Calculations with MACE-MPA-0 in MACE were used to find which of 10 crystals that contain cadmium has a maximum zone-centre phonon frequency without LO shift of 114.62 cm⁻¹, within 20.00 cm⁻¹. We calculated one candidate at a time. For each candidate, the bulk modulus has been calculated previously. The values are collected below.

| candidate | bulk modulus (GPa) |
|---|---|
| MgCdGe2O6 (R3) | 157 |
| Cd2AgH3O (P4/mmm) | 74 |
| SrLi8CdB4O12 (P2/m) | 73 |
| TaCd2BiO6 (R-3) | 137 |
| Mg10CdPb (P-62m) | 37 |
| CdTe (zinc blende) | 33 |
| Zn3Cd2Se4S (R3m) | 51 |
| CdNiO2 (Fd-3m) | 174 |
| Ca5CdO6 (Cm) | 80 |
| RbScCdN2 (P-4m2) | 43 |

The search is guided by a trend seen in earlier results for crystals that contain cadmium. In these, a higher bulk modulus is mostly accompanied by a higher maximum zone-centre phonon frequency without LO shift.

We started with Mg10CdPb, which gave 223.40 cm⁻¹. Since the value was above the target, we chose a crystal with a lower bulk modulus. The choice was CdTe, at 33 GPa, which gave 123.77 cm⁻¹. It is therefore the crystal that was looked for. The search required two runs.